## Finding the share of S replaced by As that gives GaSBr (sheet) a target film height

Target: a film height of 5.906 Å for GaSBr (sheet), give or take 0.006 Å. The setting to find is the share of S replaced by As. Calculations are done with PET-OMat-S in UPET. The available settings are 0, 8.33, 12.5 and 25 %. There are no runs at any other setting.

The first calculation, at 12.5 %, yields 5.920 Å. Too high, and one run alone gives no direction. At 8.33 % the result is 5.905 Å.

That is close enough to 5.906 Å, within the tolerance, so the search ends after two runs. For exactly 5.906 Å, interpolation between runs gives about 8.61 %.